**The hunt through crystals of space group P4/mmm that contain selenium for a given density**

Which of 10 crystals of space group P4/mmm that contain selenium has a density of 5.9 g/cm³, within 0.1 g/cm³? To find out, the density is calculated with PBE in VASP, one candidate at a time.

What is known in advance is the mean atomic mass of each candidate, given in the following table.

| candidate | mean atomic mass (u) |
|---|---|
| GeSn5Se6 | 95.0 |
| ZnBe2Se3 | 53.4 |
| Mn2RuSe4 | 75.3 |
| Ti2Te2Se | 86.0 |
| CsYPt2Se4 | 116.0 |
| BeSe4 | 65.0 |
| SnPb5Se6 | 135.7 |
| YAlSe3 | 70.6 |
| GaCuSe2 | 72.8 |
| HgPtSeF3 | 88.6 |

The search is guided by earlier results for crystals of space group P4/mmm that contain selenium, in which a higher mean atomic mass usually came with a higher density. The first candidate is YAlSe3, with a density of 4.2 g/cm³. The result lies below the target. We move to a crystal with a higher mean atomic mass, GeSn5Se6 (95.0 u), and get 5.8 g/cm³. The value lies within the tolerance, which makes this crystal the answer to the search.